Goal: a transverse speed of sound of 1.87 km/s, within 0.10 km/s, among 11 crystals that contain yttrium. Candidates are run singly with LDA in VASP 6.6.1. The table gives the known mean atomic mass of every candidate.

| candidate | structure | mean atomic mass (u) |
|---|---|---|
| CsYTe2 | R-3m | 119 |
| YAlIn2N4 | P2/m | 50 |
| YScIn2N4 | P2/m | 52 |
| YSc2AlN4 | P2/m | 33 |
| YAlGa2N4 | P2/m | 39 |
| YPb3 | Cu3Au type | 178 |
| YAg | CsCl type | 98 |
| YScN2 | Pmmn | 40 |
| YSc2AlN4 | Pmmm | 33 |
| YSn3 | Cu3Au type | 111 |
| YGaN2 | P3m1 | 47 |

Earlier results for crystals that contain yttrium show that those with a higher mean atomic mass mostly have a lower transverse speed of sound. This guides the choice of the next candidate.

YPb3 is calculated first and gives 1.14 km/s.

To raise the value, CsYTe2 (mean atomic mass 119 u, so lower) is tried: 1.86 km/s.

The target is met within the tolerance, and this crystal ends the search.